Effect of biaxial strain in the (001) plane on the strain normal to the plane of Hf6CoNi3Si6 (Cm)

This section determines, by PET-OMat-S calculations in UPET 0.3.1, the biaxial strain in the (001) plane for which the strain normal to the plane of Hf6CoNi3Si6 (Cm) is −1.132 %, within 0.100 %. No settings other than -1.5, -0.75, +0.75 and +1.5 % are accessible to calculation.

Starting at −1.5 %, the calculation gives 1.333 %. At this stage the result was too high. It is known that a crystal that is stretched in a plane usually gets thinner across it. Accordingly, the search moved to +0.75 %, where the calculated value was −0.593 %.

The straight line through the two most recent points crosses the target at about +1.38 %. A run at +1.5 %, the nearest available setting, gives −1.113 %. This result lies within the tolerance, and the search ended.